I am looking for a crystal among 10 crystals that contain antimony whose density of states near the Fermi level is 0.123 states/eV per atom, give or take 0.020 states/eV per atom. Each candidate is calculated separately with r2SCAN in VASP 6.6.1.

The candidates and their mean nearest-neighbour distances, taken from earlier calculations, are listed below.

| candidate | mean nearest-neighbour distance (Å) |
|---|---|
| Mg6CuSb (Amm2) | 2.8395 |
| ErNiSb (half-Heusler) | 2.7205 |
| Ba2TaSbO6 (P4/mmm) | 2.2298 |
| Mo3Sb2 (R-3m) | 2.7577 |
| Cu2SbBr (R-3m) | 2.6897 |
| Zn6Sb3As (R-3m) | 2.5874 |
| Ga4SbN3 (P3m1) | 2.0470 |
| B3SbN2 (P3m1) | 1.6975 |
| HfNi2Sb (P6_3/mmc) | 2.5735 |
| Al3Sb2As4P (Imm2) | 2.5068 |

Among crystals that contain antimony, a larger mean nearest-neighbour distance has mostly gone with a higher density of states near the Fermi level in earlier results, so I chose the next candidate on that basis.

1. The first calculation, for Al3Sb2As4P, gives a density of states near the Fermi level of 0.338 states/eV per atom.
2. Since the result is above the target, I picked a crystal with a smaller mean nearest-neighbour distance: Ba2TaSbO6, at 2.2298 Å. It gives 0.109 states/eV per atom.

That matches the target of 0.123 states/eV per atom, and the search ends after two runs.